We determine the strain along [0001] under uniaxial stress at which the volume per atom of BaAgAs (P6_3/mmc) reaches 28.201 Å³ within 0.030 Å³, using PBE calculations in VASP 6.6.1. Within this study, simulations are restricted to -1.5, -0.75, 0, +0.75 and +1.5 %.

A first calculation at 0 % returns 28.334 Å³.

Because stretching a crystal usually gives it more volume, a result that is too high points to -0.75 % as the next setting. This run gives 28.194 Å³.

The result agrees with the target of 28.201 Å³ within the tolerance, and the search is complete.